## Which biaxial strain in the (001) plane brings the Fermi velocity of CdTe (rock salt) to a set value?

We look for the biaxial strain in the (001) plane that brings the Fermi velocity of CdTe (rock salt) to 5.21 ×10⁵ m/s, with a tolerance of 0.04 ×10⁵ m/s. Each run uses r2SCAN in VASP 6.6.1. For this task, you pick your runs from -4.5, -3, -1.5 and 0 % and from nothing else.

A first calculation at 0 % gives 5.11 ×10⁵ m/s. The first value is too low, and the setting behind it already lies at the edge of the range. The remaining candidates all lie on one side, and −1.5 % comes next. It yields 5.20 ×10⁵ m/s. This lies within the tolerance, so the search stops.